Uniaxial strain along z as a means of setting the pressure of SnTe (rock salt)

At which uniaxial strain along z does the pressure of SnTe (rock salt) come to −0.24 GPa, within 0.08 GPa? This question is addressed by PBE calculations performed with the unnamed code. Runs are available exclusively at -2.5, -2, -1.5, -1, -0.5, +0.5, +1, +1.5, +2, +2.5 and +3 %, and no intermediate settings were examined.

At −2.5 %, the first run returns 1.17 GPa. The present value is too high. Because stretching a crystal lowers the pressure in it, the appropriate next setting is +0.5 %, and this yields −0.19 GPa. The target is reproduced within the tolerance, and the search terminates at this point.